### Finding a target density of states near the Fermi level among films that contain vanadium

Calculations in GPAW with PBEsol give the density of states near the Fermi level of one candidate at a time. The search covers 15 films that contain vanadium. The target is 0.89 states/eV per atom, within 0.02 states/eV per atom.

Each candidate has a known mean nearest-neighbour distance. These values come from earlier calculations and are listed below.

| candidate | crystal structure | film | mean nearest-neighbour distance (Å) |
|---|---|---|---|
| TiVO4(100) | I-4m2 | 3.7 Å | 1.80 |
| V2Al5(100) | P4/mbm | 13.4 Å | 2.64 |
| VMoGe4(100) | P2_1/m | 6.3 Å | 2.54 |
| VMnO4(100) | Cmmm | 12.6 Å | 1.83 |
| Ta2V(001) | Fmmm | 19.9 Å | 2.63 |
| Ta2VC3(110) | – | 9 Å, V at the surface | 2.11 |
| VGe2Sb(11-20) | R3m | 5.4 Å | 2.52 |
| V2AlGa4(100) | – | 9 Å, Al at the surface | 2.58 |
| V3B4(100) | Immm | 4.4 Å | 1.93 |
| V2W3(110) | C2/m | 8.2 Å | 2.52 |
| TiV2N3(11-20) | – | 8 Å, Ti at the surface | 2.00 |
| VWSi2Ge2(110) | P4/mmm | 4.6 Å | 2.52 |
| VWSi4(010) | Cmmm | 11.7 Å | 2.52 |
| ZrVC2(001) | – | 9 Å, V at the surface | 2.06 |
| VC(001) | rock salt | 4.1 Å | 2.00 |

A rule from earlier results applies to films that contain vanadium. Those with a larger mean nearest-neighbour distance mostly have a higher density of states near the Fermi level. So the mean nearest-neighbour distance guides the choice. The first candidate is TiV2N3(11-20). Its density of states near the Fermi level comes out at 0.47 states/eV per atom. The value is below the target. Next is VGe2Sb(11-20), with a larger mean nearest-neighbour distance of 2.52 Å. It gives 0.52 states/eV per atom. Below target, so the search turns to a larger mean nearest-neighbour distance. V2Al5(100) has 2.64 Å and gives 0.88 states/eV per atom. The result matches 0.89 states/eV per atom within the tolerance. The search among the crystals stops here.